The biaxial strain in the (0001) plane at which ScGe2BiTe5 (P3m1) reaches a target band gap

Using rev-vdW-DF2 in Quantum ESPRESSO, we determine the biaxial strain in the (0001) plane at which ScGe2BiTe5 (P3m1) attains a band gap of 0.465 eV, to within 0.010 eV. We compute this quantity only at -3, -2, -1 and 0 %.

At 0 %, the calculation yields 0.603 eV. Because the first run sits at an extreme setting and its value exceeds the target, every remaining candidate lies on one side. The next run uses -1 % and yields 0.562 eV. Drawing a straight line through the two latest results places the target at about -3.4 %. At the nearest setting, -3 %, we find 0.312 eV. A straight line through the last two runs reaches the target at about -1.8 %. The nearest available setting, -2 %, gives 0.462 eV. This run satisfies the tolerance and completes the search.